The question here is which of 17 films with (110) faces has a surface energy of 1.579 J/m², within 0.070 J/m², with the surface energy calculated for one candidate at a time at the SevenNet-0+D3(BJ) level in SevenNet.

As a starting point, the mean nearest-neighbour distance of every candidate is available from earlier calculations, and these values are given in the following table.

```
candidate         crystal structure    film  mean nearest-neighbour distance (Å)
ZrNF(110)              half-Heusler   5.5 Å                                 2.18
GaCuTe2(110)                  I-42d   8.5 Å                                 2.55
Ba2YNbO6(110)                 Fm-3m  11.9 Å                                 2.18
AlAs(110)               zinc blende   8.1 Å                                 2.43
SrO(110)                  rock salt   5.4 Å                                 2.52
HfSiO4(110)                I4_1/amd   7.0 Å                                 1.73
Ba3ZnN2O(110)                P4/mmm   5.7 Å                                 2.24
InAlN2(110)                   I-42d   8.4 Å                                 1.92
RbI(110)                  CsCl type  12.3 Å                                 3.78
YScN2(110)                   P4/mmm   4.7 Å                                 2.20
ZnO(110)                zinc blende   4.8 Å                                 1.91
SiO2(110)                    rutile  11.8 Å                                 1.74
Y2Si2O7(110)                   C2/m  16.3 Å                                 1.75
Ca3BN3(110)                  P4/mmm   5.0 Å                                 1.87
Cs2TiBr2Cl4(110)               Imm2  18.0 Å                                 2.68
BeO(110)                   P4_2/mnm  11.4 Å                                 1.55
CdSe(110)               zinc blende  10.7 Å                                 2.63
```

The choice of candidates was guided by earlier results for films with (110) faces, in which a larger mean nearest-neighbour distance is mostly accompanied by a lower surface energy. The first calculation, for BeO(110), returns 3.898 J/m². Because the last value is too high, Cs2TiBr2Cl4(110) is chosen next for its larger mean nearest-neighbour distance of 2.68 Å, yielding 0.138 J/m². A straight line through the last two points indicates a mean nearest-neighbour distance of about 2.25 Å, and Ba3ZnN2O(110), whose mean nearest-neighbour distance of 2.24 Å is the nearest among the rest, returns 0.391 J/m². The value lies below the target, which points to a candidate whose mean nearest-neighbour distance is smaller. For HfSiO4(110), with 1.73 Å, the result is 1.570 J/m². This value matches the target of 1.579 J/m² within the tolerance, so this crystal is the one sought.